Share of Sn replaced by Pb needed for a chosen maximum atomic spin moment in FeSn2 (I4/mcm)

Which share of Sn replaced by Pb brings the maximum atomic spin moment of FeSn2 (I4/mcm) to 3.014 μB? We accept results within 0.020 μB. Each run is done with VASP at the r2SCAN level. Only the settings 0, 25, 50, 75 and 100 % are available for runs.

We start at 25 %. The result is 2.644 μB. The value is below the target. To find the direction, a second run is made at 50 %. The result is 2.894 μB. Right direction, too short a step. A run at 75 % gives 2.955 μB. Drawing a straight line through the last two results gives about 99 %. The next run is at 100 %, the nearest option. The result is 3.002 μB. This value is close enough to the target of 3.014 μB. The search took four runs.